**Finding the thickness of a film with (100) faces that gives NiAs2 (Pnnm) a target density of states near the Fermi level**

At what thickness of a film with (100) faces does NiAs2 (Pnnm) reach a density of states near the Fermi level of 0.681 states/eV per atom, to within 0.020 states/eV per atom? To find out, we run LDA calculations in SIESTA at several settings. You can choose from 4.7, 7.1, 9.5 and 11.8 Å. Other settings cannot be run.

To begin, we calculate at 9.5 Å. The result is 0.348 states/eV per atom.

Since the result falls short and a single run shows no direction, we check 4.7 Å as well. There the value is 0.673 states/eV per atom.

Since the value is within the tolerance, the workflow stops at this point.